**Share of N replaced by P as a means of setting the Young's modulus of AlN (zinc blende)**

The question addressed here is what share of N replaced by P gives AlN (zinc blende) a Young's modulus of 209.2 GPa, within 9.0 GPa. It is answered by a sequence of PBE calculations in SIESTA 5.4.2. Calculations are available only at the following settings: 0, 25, 50, 75 and 100 %.

Starting at 75 %, the value obtained is 140.1 GPa.

As the result falls short of the target and the direction of change is not yet known, a further run follows at 50 %, giving 156.1 GPa.

Since the value approached the target without reaching it, the next setting, 25 %, lies further in the same direction. The result is 204.2 GPa.

This value meets the target of 209.2 GPa within the tolerance, which concludes the search.

The following table records every run discussed here, in the sequence of execution.

| share replaced (%) | Young's modulus (GPa) |
|---|---|
| 75 | 140.1 |
| 50 | 156.1 |
| 25 | 204.2 |